**Finding the share of Se replaced by Te that gives Pt3Se4S2 (single layer) a chosen lattice parameter b**

At which share of Se replaced by Te does the lattice parameter b of Pt3Se4S2 (single layer) reach 19.31 Å, within 0.04 Å? Calculations with r2SCAN in VASP 6.6.1 answer this. Runs can be made at 0, 25, 50, 75 and 100 % only.

The first run is made at 0 %. The result is 18.93 Å.

A result that is too low at an extreme setting leaves settings on one side only. The search therefore continued with 50 %. This run gave 19.29 Å. This is within the tolerance, and the search ended.